Using PET-MAD-S 1.6 in UPET 0.3.1, we calculate the lattice parameter a of HfRe2 (P6_3/mmc) at several values of the share of Hf replaced by Zr until it reaches 5.2298 Å, within 0.0020 Å. Calculations are available only at 0, 25, 50, 75 and 100 %, so the answer has to be chosen from among these settings.

Starting at 100 %, the result is 5.2530 Å. We started at one end of the available settings, and the value there is too high. Only the settings on the opposite side can help, so the next run uses 75 % and yields 5.2429 Å. On a straight line through the last two points, the target lies at about 43 %. The closest setting we can use is 50 %, and there the result is 5.2312 Å. The result agrees with 5.2298 Å to within the tolerance, and no further runs are needed.